This entry records a search for the strain along [0001] under uniaxial stress at which MnCdSe2 (R-3m) has a transverse strain of -0.48 %, to within 0.05 %. All runs use MACE-MPA-0 in MACE. The accessible settings are limited to -1.5, -0.75, +0.75 and +1.5 %, and the answer is therefore confined to these values.

A first calculation was made at -0.75 %. It gave 0.25 %.

Since the value so far is too high and a crystal that is stretched in one direction usually shrinks across it, the search continued with +1.5 %. This run gave -0.49 %. The result agrees with the target of -0.48 % within the tolerance, so no further runs are needed. The search took two runs.